**Setting pressure so that Al2SbP (R3m) has the wanted mean nearest-neighbour distance**

Question: at which pressure does the mean nearest-neighbour distance of Al2SbP (R3m) reach 2.3719 Å, within 0.0040 Å? Answered with PBEsol calculations in Quantum ESPRESSO. The available settings are 0, 2, 4 and 8 GPa, and no runs can be made at other values.

Starting at 0 GPa, the result is 2.4466 Å. The value so far is too high. Since pressure usually brings the atoms closer together, the next setting is 4 GPa, which gives 2.4061 Å. On a straight line through the last two runs, the target falls at about 7.4 GPa. The run at 8 GPa, closest to that, gives 2.3730 Å. That lies close enough to the target of 2.3719 Å, and the search stops here after three runs.